**Adjusting the pressure to reach a set volume per atom in Cs3AuTe (P6_3/mmc)**

At which pressure does the volume per atom of Cs3AuTe (P6_3/mmc) come to 50.8 Å³, within 0.8 Å³? This was determined from PBEsol calculations performed in GPAW 26.7.0. Runs are available at 0, 1, 2 and 4 GPa and at no other settings.

The first run was performed at 0 GPa and gave 60.6 Å³. The next setting, 1 GPa, was selected on physical grounds: the value so far was too high, and pressure lowers the volume per atom. This run gave 53.2 Å³. As the shift was in the right sense but too small, the search continued to 4 GPa, where the value was 43.5 Å³. A linear estimate based on the last two runs places the target near 1.7 GPa. We therefore calculated at 2 GPa, the closest available setting, and obtained 49.0 Å³. Although the target of 50.8 Å³ is bracketed by the results for 1 GPa and 2 GPa, two neighbouring settings, neither lies within the tolerance, so the search stops without a match. The closest result is 49.0 Å³, obtained with 2 GPa. Interpolating linearly, the target would be reached at roughly 1.6 GPa.